This section searches 11 crystals of three elements for a crystal with a minimum optical phonon frequency of 179 cm⁻¹, to within 3 cm⁻¹. Each candidate in turn is calculated in UPET 0.3.1 with PET-MAD-S 1.6. For every candidate the bulk modulus is already known from earlier calculations. The table below collects these values.

\begin{tabular}{lr}
\hline
candidate & bulk modulus (GPa) \\
\hline
GaIn2P3 (Imm2) & 68.60 \\
Al4PN3 (P3m1) & 153.09 \\
Ca2BiCl (P3m1) & 25.37 \\
PtWGe2 (Heusler) & 208.32 \\
Al4AsP3 (P-43m) & 76.15 \\
NbMoTe3 (P2\_1/m) & 59.30 \\
In5AuS8 (F-43m) & 73.00 \\
Zr3Ge3N8 (R-3m) & 211.38 \\
GaIn3Sb4 (Pmm2) & 43.68 \\
Si3Ge3N8 (R3) & 243.66 \\
TaNb5P6 (Cm) & 169.25 \\
\hline
\end{tabular}

For crystals of three elements, earlier results link a higher bulk modulus to a higher minimum optical phonon frequency in most cases. The choice of the next candidate follows this rule.

For PtWGe2, the first candidate, the calculation gives 127 cm⁻¹. Below the target as it is, this result calls for a crystal with a higher bulk modulus. The choice falls on Si3Ge3N8, with 243.66 GPa, which gives 177 cm⁻¹. That matches the target of 179 cm⁻¹ within the tolerance, so this is the crystal that was looked for.